Here the task is to find the strain along [010] under uniaxial stress that brings the mean nearest-neighbour distance of CuSn4 (Ccce) to 2.781 Å, with a tolerance of 0.001 Å. The runs are done with CHGNet 0.3.0 in the chgnet package. I can only run the calculation at -3, -2, -1 and 0 %, so I will restrict the search to these settings.

To start, I take 0 % and get 2.764 Å. My first run used a setting at one end of the range, and the value came out too low. That leaves settings on one side only, so I try -2 % next, which gives 2.781 Å. That meets the target 2.781 Å within the tolerance, and I stop.